This search goes through 16 crystals that contain titanium looking for a volume per atom of 9.7 Å³, within 0.4 Å³. We run HSE06 in the unnamed code on one candidate at a time. The table gives the known mean atomic mass of each candidate.

| candidate | structure | mean atomic mass (u) |
|---|---|---|
| ScTiO3 | Pmn2_1 | 28 |
| Zr3TiNb2N6 | C2/m | 49 |
| ZrTi3Ge2 | I4mm | 63 |
| TiS2 | rutile | 37 |
| Ti2Pd3MoGe3 | Amm2 | 81 |
| Ti3PO2 | P-3m1 | 34 |
| TiO | P-62m | 32 |
| Ti3N2 | R-3m | 34 |
| TiAl5Cu | P4/mmm | 35 |
| Ti5NbC3 | P31m | 41 |
| TiSn3O8 | C222 | 44 |
| HfTi2Te3 | P-62c | 110 |
| TiPt | P2_1/m | 121 |
| TiWSi2Ge2 | F222 | 72 |
| TiTe | WC type | 88 |
| Ti5Se4 | I4/m | 62 |

Previous calculations on crystals that contain titanium show a pattern: where the mean atomic mass is higher, the volume per atom is mostly larger as well. This steers our choice.

1. The first candidate is TiPt, and it gives 15.3 Å³.
2. Too high. Going to a lower mean atomic mass, we tried TiWSi2Ge2 (72 u) and got 14.5 Å³.
3. The value is too high, so we went for TiAl5Cu, which has a lower mean atomic mass of 35 u. It gives 15.8 Å³.
4. The rule of thumb did not hold for TiAl5Cu, whose result is further from the target. Other factors besides the mean atomic mass play a part, so we keep going. To bring the value down to the target, we chose a crystal with a lower mean atomic mass, namely ScTiO3 at 28 u. The result is 9.7 Å³.

This crystal meets the target of 9.7 Å³, which completes the search.